At which pressure does the band gap of MoN2 (P6_3/mmc) come to 1.790 eV, within 0.010 eV? We settle this by calculations with HSE06 in VASP. All structures were first relaxed with r2SCAN and then used as they were. Calculations are available only at the following settings: 0, 5, 10, 15 and 20 GPa.

We begin at 0 GPa and obtain 1.594 eV.

The opening run was placed at the edge of the range of settings. Its result fell short of the target, which leaves only the settings on one side to explore. Moving to 5 GPa gives 1.644 eV.

Drawing a straight line through the two most recent results, the target lies at roughly 19.6 GPa. At the nearest setting, 20 GPa, the result is 1.786 eV.

The result lies within the tolerance of the target value, so no further runs are needed.

For reference, all of the runs discussed so far are collected in the following table in the order in which they were made.

```
pressure (GPa)  band gap (eV)
0                       1.594
5                       1.644
20                      1.786
```